The aim is to find the biaxial strain in the (001) plane at which NaF (rock salt) has a minimum direct gap of 6.46 eV, to within 0.02 eV. Each run uses PBEsol in Elk. The structures used here are those obtained by relaxation with r2SCAN. Only the settings -2, -1, 0, +1 and +2 % can be computed.

Run one is made at 0 % and gives 6.39 eV. A second point is needed, as the first is too low and says nothing about the trend. At +1 % the value is 6.30 eV. The last two runs, joined by a straight line, meet the target near −0.8 %. Of the available settings, −1 % is closest. It gives 6.47 eV. The target was 6.46 eV. This result is within the tolerance, so no further run is needed.